We look for the pressure that brings the lattice parameter b of Pd2Pt2Si3Ge (Pm) to 3.5472 Å, within 0.0060 Å, using r2SCAN calculations in VASP 6.6.1. Runs are possible only at the following settings: 0, 5, 10, 15 and 20 GPa.

Starting at 10 GPa, the result is 3.5142 Å. The result so far is too low. As pressure usually shortens the lattice parameters, the search moves to 0 GPa, which yields 3.5793 Å. By a straight line through the last two points, the target lies at about 4.9 GPa. 5 GPa is nearest and gives 3.5445 Å. This lies within the tolerance of the target, so no further run is needed. Total: three runs.